### Selecting from crystals of space group P4/nmm by minimum direct gap

Which of 8 crystals of space group P4/nmm has a minimum direct gap of 5.7 eV, within 0.2 eV? The minimum direct gap is calculated with rev-vdW-DF2 in VASP, one candidate at a time. Each candidate's mean atomic mass is known beforehand, as listed below.

```
candidate  mean atomic mass (u)
BaGeBr4                      88
CaSn2O3                      54
BaClF                        64
CaClF                        32
SrClF                        47
ZnPtO2                       73
CsLiSe                       73
PbO                         112
```

Earlier results for crystals of space group P4/nmm show that those with a higher mean atomic mass mostly have a smaller minimum direct gap. This guides the choice here.

1. The first candidate is BaGeBr4. Its minimum direct gap comes out at 2.4 eV.
2. Too low. Next comes SrClF, with a lower mean atomic mass of 47 u, giving 5.8 eV.

With this result the search is complete: this crystal meets 5.7 eV.